Which strain along [001] under uniaxial stress gives Si2SnO6 (C2) a transverse strain of -0.6 %, to within 0.1 %? Calculations with rev-vdW-DF2 in CP2K 2026.2 are used to find out. Consider only -2, -1, +1 and +2 %, since runs at any other setting are not possible here.

At -1 %, the calculation yields 0.3 %.

The value so far is too high. Since a crystal that is stretched in one direction usually shrinks across it, the next setting is +1 %. It gives -0.3 %.

The line through the two most recent results meets the target at roughly +2.0 %. Rounded to an available setting, this is +2 %, giving -0.6 %.

The tolerance is satisfied, and the search is complete.

For reference, every run is collected in the following table, in order of execution.

```
strain (%),transverse strain (%)
-1,0.3
1,-0.3
2,-0.6
```